# Finding the biaxial strain in the (001) plane that gives KLiNb2O6 (C2) a chosen density

This page records a search for the biaxial strain in the (001) plane at which the density of KLiNb2O6 (C2) comes to 3.777 g/cm³, with a tolerance of 0.009 g/cm³. All runs use PBEsol in VASP. We can run calculations at 0, +0.8, +1.6 and +2.4 % and at no other settings.

A first calculation at 0 % yields 3.955 g/cm³. The current value is too high. It is known that stretching a crystal usually lowers its density, so +1.6 % is the sensible next step. The run at +1.6 % gives 3.837 g/cm³. From a straight line through the last two runs, the target should lie near +2.41 %. A run at +2.4 %, the nearest setting on offer, gives 3.783 g/cm³. That is within the tolerance, and the search is complete.